Finding the biaxial strain in the (0001) plane at which InCuSe2 (R-3m) reaches a chosen Fermi velocity

Our question concerns InCuSe2 (R-3m): what biaxial strain in the (0001) plane brings its Fermi velocity to 5.07 ×10⁵ m/s, give or take 0.02 ×10⁵ m/s? To find out, we run PBEsol calculations in the unnamed code. The calculations in this exercise can only be run at the following settings: -1.5, 0, +1.5 and +3 %.

A first run at 0 % gives a value of 4.91 ×10⁵ m/s.

That is below the target, but one point is not enough to know in which direction to move. A second run at +3 % gives 4.60 ×10⁵ m/s.

Fitting a straight line through the last two runs, we expect the target at about -1.5 %, so the next run is at -1.5 %, the nearest possible setting. It gives 5.07 ×10⁵ m/s.

This meets the target of 5.07 ×10⁵ m/s within the tolerance, and the search is complete.